# Finding the pressure that gives Si5SnC6 (P3m1) a target mean nearest-neighbour distance

Task: find the pressure at which the mean nearest-neighbour distance of Si5SnC6 (P3m1) reaches 1.872 Å, within 0.002 Å. Each run calculates the mean nearest-neighbour distance with PET-MAD-S 1.6 in UPET. Runs are possible only at 0, 5, 10 and 15 GPa.

Run 1 at 0 GPa: 1.899 Å. The current value is too high. Since pressure usually brings the atoms closer together, the next run uses 10 GPa, which gives 1.872 Å. The run at 10 GPa gives 1.872 Å, which meets the target of 1.872 Å. The search took two runs.